The task is to find the biaxial strain in the (0001) plane at which the density of CrAgTeSe (R3m) reaches 6.34 g/cm³, within 0.02 g/cm³. We answer it with SevenNet-0 calculations in SevenNet. Here the available settings are -1.5, 0, +1.5 and +3 %, and results exist for no others.

At 0 %, the first run gives a value of 6.45 g/cm³. We know that stretching a crystal usually lowers its density. With the value so far too high, this tells us to continue with +3 %, and that run yields 6.24 g/cm³. A straight line through the last two runs reaches the target at about +1.6 %. The nearest available setting is +1.5 %, which gives 6.33 g/cm³. This is within the tolerance, so the search ends here after three runs.